For TiIr (CsCl type), the pressure yielding a reflectance at 589 nm of 46.43 % to within 0.06 % is sought. LDA calculations with Elk 10.4.9 are used for this purpose. The crystal structures had been relaxed beforehand with r2SCAN. The search was confined to the discrete settings 0, 4, 8 and 12 GPa.

The first run, at 0 GPa, gives 46.90 %. The value from the first run at an extreme setting was found to be too high, which left settings on one side only. 4 GPa was taken next and gave 46.54 %. Proceeding further in the same direction, a calculation at 8 GPa is performed and gives 46.23 %. No setting meets the tolerance. The neighbouring settings 4 GPa and 8 GPa give results either side of the target of 46.43 %, but neither lies close enough. The nearer is 4 GPa, with 46.54 %, and a straight line between the two results reaches 46.43 % at about 5.4 GPa.